It is to be found which of 11 crystals of space group P6_3mc reaches a bulk modulus of 41.0 GPa to within 4.0 GPa. For this, PET-MAD-S 1.6 calculations in UPET are run on one candidate at a time. For each candidate, the mean nearest-neighbour distance has been determined in earlier calculations. These values are collected in the table below.

```
candidate	mean nearest-neighbour distance (Å)
NaCdP	2.6524
BeAuSb	2.4752
TiGeC2	1.9849
MgZnSe2	2.4878
SiPbC2	1.9757
K6ZnTe4	3.1407
ZnTlGe	2.5854
NaZnP	2.4995
LuCdGe	2.8077
NaHgP	2.6454
SnC	2.1845
```

In choosing candidates, use is made of earlier results for crystals of space group P6_3mc, in which a lower bulk modulus was mostly found where the mean nearest-neighbour distance was larger. A first calculation was made for SiPbC2, giving 134.3 GPa. The last result lies above the target, which points to a crystal with a larger mean nearest-neighbour distance. NaHgP, at 2.6454 Å, produces 29.5 GPa. Drawing a straight line through the last two results gives a mean nearest-neighbour distance of about 2.5719 Å for the target. Among those left, ZnTlGe (2.5854 Å) is nearest, and it yielded 42.5 GPa. Since this crystal meets the target, it is taken as the result of the search, which required three runs.